### Matching a wanted elastic constant C44 within a set of crystals that contain magnesium

To find a crystal with an elastic constant C44 of 103 GPa, within 4 GPa, among 9 crystals that contain magnesium, we calculate the elastic constant C44 of the candidates one by one, with PBEsol in the unnamed code. Earlier calculations give the formation energy of each candidate, as listed below.

| candidate | structure | formation energy (eV/atom) |
|---|---|---|
| BaMg4 | I4/mmm | 0.02 |
| MgSnO3 | R-3 | -2.16 |
| Mg3ZnSi2O8 | R-3m | -2.63 |
| Mg2ZnCdO4 | P3m1 | -1.92 |
| Mg3GaN | Pm-3m | -0.41 |
| Mg3Cu3As4 | P-43m | -0.14 |
| Mg2TaPt3 | P4/mmm | -0.76 |
| Mg3Zn3Se2S4 | P3m1 | -1.06 |
| MgAu | CsCl type | -0.60 |

For crystals that contain magnesium, earlier results suggest that where the formation energy is higher, the elastic constant C44 is mostly lower. That points us toward the next candidate.

For Mg3Zn3Se2S4, the first candidate, the elastic constant C44 is 18 GPa.

Too low. The next candidate, Mg3ZnSi2O8, has a lower formation energy of -2.63 eV/atom and gives 105 GPa.

So this is the crystal in question, and no further candidates need to be checked.